# Searching among crystals of space group R-3 for a chosen transverse speed of sound

Among 10 crystals of space group R-3, the task is to identify a crystal whose transverse speed of sound equals 2.335 km/s within 0.070 km/s. Each candidate in turn is calculated with MACE-MPA-0+D3(BJ) in MACE. Earlier calculations provide the volume per atom of each candidate, and the table below summarises them.

| candidate | volume per atom (Å³) |
|---|---|
| Ca2ScBiO6 | 13.42 |
| La2TiPbO6 | 14.91 |
| Mg3SeO6 | 10.36 |
| AlInO3 | 10.62 |
| GaInO3 | 11.34 |
| Li2TaNbO6 | 10.78 |
| Li2NbBiO6 | 11.61 |
| CaPbO3 | 14.50 |
| LaMg2TaO6 | 12.93 |
| Sc2AlGaO6 | 10.19 |

The choice was guided by a trend seen in earlier results for crystals of space group R-3, namely that a larger volume per atom mostly comes with a lower transverse speed of sound.

Starting with Li2NbBiO6, the calculated transverse speed of sound is 3.428 km/s.

Since the result lies above the target, the next candidate should have a larger volume per atom. This is CaPbO3, with 14.50 Å³, and its calculation gives 2.606 km/s.

This is too high, so a crystal with a larger volume per atom is tried next: La2TiPbO6, whose volume per atom is 14.91 Å³. It gives 2.290 km/s.

The result agrees with the target of 2.335 km/s within the tolerance, and the search among the crystals ends here.